Aim: to find the strain along [010] under uniaxial stress at which the band gap of Al2Ga4As3P3 (P1) reaches 1.298 eV, within 0.020 eV. Method: PBEsol calculations in the unnamed plane-wave code. No setting other than -3, -2, -1 and 0 % can be used in the runs.

Run 1, at -1 %, gives 1.185 eV. Below target, direction unknown. Second run at 0 %: 1.294 eV. The value is within the tolerance, which ends the search after two runs.